### Screening films that contain aluminium for a target ionisation energy

Target: an ionisation energy of 4.954 eV, within 0.100 eV, among 12 films that contain aluminium. Each candidate is calculated in turn with LDA in CP2K. Structures used here had been relaxed beforehand with PBE.

Below are the candidates with their band gap, obtained in earlier calculations.

```json
[
  {"candidate": "YAlO3(11-20)", "crystal structure": "R-3c", "film": "5.3 Å", "band gap (eV)": 3.823},
  {"candidate": "YScAlN3(100)", "crystal structure": "C2/m", "film": "14.4 Å", "band gap (eV)": 0.913},
  {"candidate": "AlGaS3(001)", "crystal structure": "C2/m", "film": "13.8 Å", "band gap (eV)": 1.238},
  {"candidate": "LaAlO3(100)", "crystal structure": "I4/mcm", "film": "10.8 Å", "band gap (eV)": 3.490},
  {"candidate": "YSc2AlN4(11-20)", "crystal structure": "R3m", "film": "8.0 Å", "band gap (eV)": 1.548},
  {"candidate": "ScAlO3(11-20)", "crystal structure": "R3c", "film": "5.1 Å", "band gap (eV)": 3.731},
  {"candidate": "AlInCu2O4(11-20)", "crystal structure": "P-3m1", "film": "7.8 Å", "band gap (eV)": 0.213},
  {"candidate": "Al4As3P(010)", "crystal structure": "Cm", "film": "10.0 Å", "band gap (eV)": 0.846},
  {"candidate": "Al4TeSeC2(11-20)", "crystal structure": "–", "film": "7 Å, Se at the surface", "band gap (eV)": 0.868},
  {"candidate": "AlTlAsP(010)", "crystal structure": "Pm", "film": "18.7 Å", "band gap (eV)": 0.499},
  {"candidate": "Al2Ga2PN3(11-20)", "crystal structure": "P3m1", "film": "5.0 Å", "band gap (eV)": 1.098},
  {"candidate": "AlGa5As6(010)", "crystal structure": "Cm", "film": "12.2 Å", "band gap (eV)": 0.904}
]
```

For films that contain aluminium, earlier results link a larger band gap to a higher ionisation energy in most cases. The choice of candidates follows that trend.

AlGa5As6(010) was calculated first and gives 5.057 eV.

With the result too high, the search moves to Al4As3P(010), whose band gap is 0.846 eV, a smaller value. It yields 5.485 eV.

The result for Al4As3P(010) moved away from the target, against the rule of thumb, so band gap is not all that counts. The search continues. Next, AlInCu2O4(11-20), picked for its smaller band gap of 0.213 eV because the last value was too high. It returns 4.982 eV.

Target of 4.954 eV met. This crystal is the one the search was after.